## Adjusting biaxial strain in the (010) plane to reach a target density in Cu2Ir2W3Mo (Pm)

At which biaxial strain in the (010) plane does the density of Cu2Ir2W3Mo (Pm) come to 15.9 g/cm³, to within 0.1 g/cm³? This question is addressed through SevenNet-l3i5 calculations carried out in SevenNet 0.13.0. It should be noted that results can be obtained only at -3, -1.5, 0, +1.5 and +3 %.

The initial run was made at 0 % and produced 16.4 g/cm³. The value obtained so far is too high. Since stretching a crystal usually lowers its density, the next run was made at +3 %, which gives 15.9 g/cm³. This lies within the tolerance of the target, and the search is concluded after two runs.